### Matching a required density within crystals that contain scandium

Out of 12 crystals that contain scandium, I want one whose density comes to 5.094 g/cm³ within 0.100 g/cm³. The calculations use optPBE-vdW in VASP 6.6.1, and I do them for one candidate at a time. I start from the mean atomic mass, which is available for all candidates:

```
candidate   structure  mean atomic mass (u)
ScZr3S4         Pm-3m                 55.86
Y3ScS4          Pm-3m                 54.99
ScInGe2Te5       P3m1                104.78
CuScO2           R-3m                 35.12
ScGe2SbTe5       P3m1                105.55
Sc2InCu3O6       C2/m                 40.95
Sc3AlN4          Amm2                 27.23
ScN          P4_2/mnm                 29.48
ScAlN2           Cmmm                 24.99
ScIn2Cu3O6       C2/m                 46.77
ScGe2BiSe5        R3m                 88.23
LaScAu2O4        C2/m                 80.23
```

My choice follows a trend from earlier results for crystals that contain scandium: a higher mean atomic mass mostly means a higher density. The first calculation, for ScInGe2Te5, gives a density of 5.732 g/cm³. That is too high, so the next candidate should have a lower mean atomic mass. I chose LaScAu2O4, whose mean atomic mass is 80.23 u. It gives 7.856 g/cm³. Contrary to the rule, LaScAu2O4 ends up further from the target. Mean atomic mass does not decide everything, and the search goes on. Since the result is above the target, I picked a crystal with a lower mean atomic mass: ScAlN2, at 24.99 u. It gives 3.162 g/cm³. A linear estimate from the last two results points to a mean atomic mass near 47.73 u. The closest remaining crystal is ScIn2Cu3O6, at 46.77 u, which gives 5.549 g/cm³. A straight line through the last two results puts the target at a mean atomic mass of about 42.62 u. Of the remaining candidates, Sc2InCu3O6 comes nearest (40.95 u), and it gives 5.006 g/cm³. The result meets the target value 5.094 g/cm³, so this is the crystal I was looking for.